Search among crystals that contain lanthanum for a given shear modulus

I am looking for a crystal among 12 crystals that contain lanthanum whose shear modulus is 34.5 GPa, give or take 3.0 GPa. Each candidate is calculated separately with PBE in the unnamed plane-wave code.

The table below lists the formation energy of each candidate from earlier calculations.

| candidate | formation energy (eV/atom) |
|---|---|
| La4Zr3HfO14 (R-3m) | -3.504 |
| LaZnSbO (P4/nmm) | -1.745 |
| LaGaBi2O6 (R3) | -1.812 |
| La4BiSb3 (Pm-3m) | -1.221 |
| LaAs (zinc blende) | -1.081 |
| La4Mg3Zn (Im-3m) | -0.147 |
| LaHf2CuO6 (P4/mmm) | -2.778 |
| La2Al3BiO9 (P-3m1) | -2.841 |
| KLaNb2O6 (P4/mmm) | -2.728 |
| LaZr2CuO6 (P4/mmm) | -2.731 |
| LaAg3Si2 (P6/mmm) | -0.126 |
| NaLaZr2O6 (Cmmm) | -3.132 |

Earlier results for crystals that contain lanthanum show that those with a higher formation energy mostly have a lower shear modulus. This relation guides the choice among the candidates.

Starting with La4BiSb3, I obtain a shear modulus of 28.0 GPa. That is too low, so the next candidate should have a lower formation energy. I chose LaZnSbO, whose formation energy is -1.745 eV/atom. It gives 21.1 GPa. This is against the rule of thumb: LaZnSbO lies further from the target than before. Other factors besides formation energy play a part, so I keep searching. Since the result is below the target, I picked a crystal with a lower formation energy: LaGaBi2O6, at -1.812 eV/atom. It gives 34.1 GPa. The result meets the target value 34.5 GPa, so this is the crystal I was looking for.